**Choosing the biaxial strain in the (11-20) plane to tune the volume per atom of YAlO3 (P6_3/mmc)**

Question: which biaxial strain in the (11-20) plane gives YAlO3 (P6_3/mmc) a volume per atom of 12.19 Å³, to within 0.03 Å³? Runs with GPAW at the PBE level settle it. The calculations are limited to 0, +1.5, +3 and +4.5 %.

The first run, at 0 %, gives 11.99 Å³. +1.5 % is run next, because the value is too low and stretching a crystal usually gives it more volume. It gives 12.18 Å³. The target, 12.19 Å³, is met within tolerance, and the search ends.